Using PBEsol in GPAW 26.7.0, I search for the biaxial strain in the (001) plane that gives NbW3 (Cmmm) a density of 16.914 g/cm³, with a tolerance of 0.060 g/cm³. Runs are possible at -3, -1.5, 0, +1.5 and +3 %, and at no settings outside this list.

I start at +1.5 %, which gives 16.385 g/cm³. The value so far is too low. Since stretching a crystal usually lowers its density, I moved to −1.5 %, which gave 16.945 g/cm³. The search is complete after two runs, as the result falls within the tolerance. Exactly 16.914 g/cm³ would lie at about −1.33 %, interpolated between the runs.